Films that contain barium screened for a target ionisation energy

Target: ionisation energy of 4.104 eV, within 0.200 eV, among 13 films that contain barium. Method PBE0@PBE, program GPAW 26.7.0, one candidate per run. The crystal structures had been relaxed beforehand with r2SCAN.

For reference, the band gap of each candidate, known from previous calculations, is tabulated here.

```
candidate         crystal structure    film  band gap (eV)
BaCl2(001)                     Pnma   9.4 Å           7.26
BaClF(100)                   P4/nmm   6.5 Å           6.47
Ba2Li2CS(11-20)               P-6m2   8.3 Å           1.00
BaMgC2O6(11-20)                R-3m   5.0 Å           6.52
BaAgAs(11-20)              P6_3/mmc   9.0 Å           1.57
BaBr2(001)                     Pnma  14.8 Å           6.30
Ba2TlPCl2(11-20)              P-6m2   6.6 Å           1.49
BaCdAsF(100)                 P4/nmm   8.8 Å           2.19
CsBaI3(010)                    Pnma   5.2 Å           5.75
BaZrO3(100)                  I4/mcm   9.0 Å           6.00
Ba2YTaO6(110)                 Fm-3m   6.0 Å           4.32
BaCd2P2(10-11)                P-3m1   3.4 Å           2.43
BaSe(001)                 rock salt  10.0 Å           3.57
```

The selection was guided by earlier results for films that contain barium, according to which those with a larger band gap mostly have a higher ionisation energy.

First run, Ba2Li2CS(11-20): ionisation energy 2.933 eV. This is too low, so a crystal with a larger band gap is taken next: BaCd2P2(10-11), with 2.43 eV. It gives 4.579 eV. From a straight line through the latest two points, a band gap of about 2.02 eV is expected. BaCdAsF(100) (2.19 eV) is calculated next: 4.236 eV. This matches the target within the tolerance, and the search ends with this crystal.